## Which of the films that contain niobium reaches the wanted density of states near the Fermi level

Calculations with r2SCAN in the unnamed code are used to find which of 11 films that contain niobium has a density of states near the Fermi level of 1.103 states/eV per atom. Candidates are taken one by one, and a deviation of up to 0.030 states/eV per atom is accepted. The mean nearest-neighbour distance of each candidate is known from earlier calculations:

```
candidate        crystal structure                   film  mean nearest-neighbour distance (Å)
NbPS(001)                     Immm                  6.0 Å                                2.451
Ta2NbC3(001)                  Immm                  4.7 Å                                2.175
TaNb2CN2(010)                 Imm2                  6.6 Å                                2.134
TiNb2N3(010)                  Cmcm                  7.6 Å                                2.122
Nb8In(100)                  I4/mmm                 14.7 Å                                2.792
NbS(11-20)               NiAs type                  9.8 Å                                2.456
TaNb(010)                     Cmmm                  9.3 Å                                2.772
TaNb4Ru5(100)                 C2/m                  6.6 Å                                2.586
NbAl5(10-10)                P6_322                 13.0 Å                                2.733
Nb2Al3Ni(10-10)           P6_3/mmc                  8.9 Å                                2.576
Ta3NbWC5(100)                    –  9 Å, W at the surface                                2.083
```

Earlier results for films that contain niobium show that those with a larger mean nearest-neighbour distance mostly have a higher density of states near the Fermi level. This guides the choice of the next candidate.

1. The first candidate is NbAl5(10-10). Its density of states near the Fermi level comes out as 0.406 states/eV per atom.
2. That is too low, so the next candidate has a larger mean nearest-neighbour distance: Nb8In(100), with 2.792 Å. It gives 1.089 states/eV per atom.

This is the crystal the search was aiming for.